**Tuning the minimum direct gap of Sr2SiCO6 (R32) by biaxial strain in the (0001) plane**

Target: a minimum direct gap of 3.42 eV for Sr2SiCO6 (R32), within 0.01 eV. Parameter: biaxial strain in the (0001) plane. Method: PBE in Quantum ESPRESSO. Only the settings 0, +1, +2 and +3 % can be run.

Run 1 at 0 % gives 3.47 eV.

Starting from an end setting gave a result that is too high. The search therefore proceeds in the one direction left open, to +2 %, where the result is 3.36 eV.

The linear estimate is +0.9 %. The next run is therefore at +1 %, and it gives 3.42 eV.

This is within the tolerance, and the search ends.